Using PET-OMAD-S in UPET 0.3.1, we look for the share of N replaced by S at which the lattice parameter a of Zr2HfTiN4 (P2/m) equals 5.488 Å to within 0.010 Å. Only the settings 0, 6.25, 12.5 and 25 % can be computed, and the search is restricted to these values.

At 12.5 %, the first calculation gives 5.544 Å.

This is too high, and one run does not tell us which way to go, so a second run is made at 6.25 %. It gives 5.490 Å. This meets the target of 5.488 Å within the tolerance, so no further runs are needed.